# Pressure required for a specified reflectance at 589 nm in TiIr (CsCl type)

For TiIr (CsCl type), the pressure is varied until the reflectance at 589 nm equals 41.99 % within 0.10 %. Each run is an r2SCAN calculation in VASP 6.6.1. The accessible settings are limited to 0, 4, 8 and 12 GPa.

The first run, at 12 GPa, gives 41.03 %. The first run used an end setting of the range and the result was too low. Only settings on one side remain. The next run uses 8 GPa, which gives 41.37 %. A straight line through the last two runs reaches the target at about 0.7 GPa. The nearest available setting is 0 GPa, which gives 42.34 %. By a linear estimate, the target lies at about 2.9 GPa. Running at the nearest available setting, 4 GPa, gives 41.74 %. The results for the adjacent settings 0 GPa and 4 GPa enclose 41.99 %, yet each lies outside the tolerance. The closest result belongs to 4 GPa and amounts to 41.74 %. Joining the two results by a straight line gives an estimate of about 2.3 GPa for the target.